At which biaxial strain in the (100) plane does the volume per atom of TiAl (P4/mmm) come to 16.44 Å³, within 0.05 Å³? This question is answered here with MACE-MPA-0 calculations in MACE. Only the settings -2.4, -1.2, 0, +1.2 and +2.4 % were available for the runs.

The first run, at 0 %, gives 16.15 Å³. It is known that stretching a crystal usually gives it more volume. As the current value was too low, this pointed towards +2.4 %, and that run returned 16.69 Å³.

From a linear estimate based on the last two runs, the target should be reached at about +1.3 %. Running at the nearest available setting, +1.2 %, gives 16.42 Å³. That is within the tolerance, so this run concluded the search.